This entry records a search for the isotropic strain at which GaAs (zinc blende) has a band gap of 1.45 eV, to within 0.02 eV. All runs use r2SCAN in the unnamed plane-wave code. Calculations could be carried out only at the following settings: -4.97, -0.91, -0.61 and 0 %.

The initial run at 0 % returned 0.96 eV.

Because the first run was made at the extreme setting and its result was too low, the search can proceed in one direction only. The run at -0.61 % followed and gave 1.11 eV.

The last two results, joined by a straight line, indicate roughly -1.99 %. At -0.91 %, the closest setting, the result was 1.18 eV.

The change was in the right direction but insufficient, so the setting was moved further, to -4.97 %. It gave 1.45 eV.

The result at -4.97 %, 1.45 eV, falls within the tolerance. The target of 1.45 eV was thus met after four runs.